The task is to find the biaxial strain in the (001) plane that brings the mean nearest-neighbour distance of AlCl3 (C2/m) to 2.347 Å, within 0.001 Å, using PBE+D3 in SIESTA. Here the choice is fixed in advance: a run is possible at -0.75, 0, +0.75 and +1.5 % and at no other setting.

Starting with 0 %, the result is 2.353 Å.

So far the result is too high. We know that stretching a crystal usually moves its atoms apart. That points us to -0.75 %, which comes out at 2.347 Å.

Here the result is inside the tolerance, and the search is done after two runs.